Which share of Y replaced by Sc gives YB2 (P6/mmm) a density of 4.70 g/cm³, to a tolerance of 0.07 g/cm³? Runs with PBEsol in GPAW settle the question. The settings open to calculation are restricted to 0, 25, 50, 75 and 100 %.

The first calculation, at 50 %, yields 4.52 g/cm³. Since the result is too low and its trend with the setting is not yet known, a further run follows at 25 %, with 4.86 g/cm³. Settings 25 % and 50 %, which are neighbours, give results either side of 4.70 g/cm³, and neither lies within the tolerance, so no setting is found. The closest result is that of 25 %, namely 4.86 g/cm³. A straight-line estimate puts the target at about 37 %.